The aim is to find the share of Ta replaced by Pd that brings the lattice parameter c of Ta2O5 (Cmmm) to 3.8579 Å, with a tolerance of 0.0010 Å. Runs were done with r2SCAN in the unnamed code. Only a fixed set of settings can be used for the runs, namely 0, 8.33, 12.5 and 25 %.

The first run, at 12.5 %, gives 3.8481 Å.

The value is below the target. Since a single run does not show which way to go, a second one was made at 0 %, giving 3.8579 Å.

With this, the tolerance is satisfied and the search was stopped.